### Tuning the band gap of HfTiS6 (single layer) by biaxial strain in its plane

The band gap of HfTiS6 (single layer) should reach 0.590 eV within 0.010 eV. The biaxial strain in its plane is varied to find the point. Method: PBEsol, program: GPAW 26.7.0. The available settings are -2, -1, 0, +1 and +2 %. No others can be run.

The first run is at -2 %. It gives 0.208 eV. Run one was at an extreme setting. The value was below the target. Only one direction is left to search. -1 % was tried next. Result: 0.349 eV. A straight line through the last two runs reaches the target at about +0.7 %. The nearest available setting is +1 %. It gives 0.560 eV. The change was in the right direction. A further step to +2 % gives 0.590 eV. This is within the tolerance. The search ends here.